## Search for the strain along [1-100] under uniaxial stress that gives Bi2Te3 (R-3m) a target density

The question is at which strain along [1-100] under uniaxial stress the density of Bi2Te3 (R-3m) reaches 7.767 g/cm³, within 0.005 g/cm³. Calculations with HSE06+D3 in VASP answer it. The set of accessible settings is limited to -3.6, -2.4, -1.2 and 0 %.

The search starts at 0 %. The result is 7.687 g/cm³. Status: the value is too low. Known relation: stretching a crystal usually lowers its density. Next setting: −2.4 %. Result: 7.766 g/cm³. This lies within the tolerance. The search ends after two runs.